## The biaxial strain in the (001) plane at which ScInSiGeO7 (P1) reaches a target minimum direct gap

To find where the minimum direct gap of ScInSiGeO7 (P1) equals 3.30 eV within 0.01 eV, we vary the biaxial strain in the (001) plane and calculate each setting with PBE in CP2K 2026.2. Before these calculations, the crystal structures are relaxed with PBEsol. We compute this quantity only at -2.4, -1.2, 0, +1.2 and +2.4 %.

The search begins at 0 %, which yields 3.38 eV. The value exceeds the target. Since one run does not reveal the direction, we calculate a second point at -2.4 % and obtain 3.46 eV. A linear estimate from the last two runs puts the target near +2.4 %, so we run at +2.4 %, the closest available setting, and obtain 3.20 eV. Since the results at 0 % and +2.4 % bracket the target, we choose +1.2 %, between them, and obtain 3.30 eV. The result meets the tolerance, and no further runs are needed.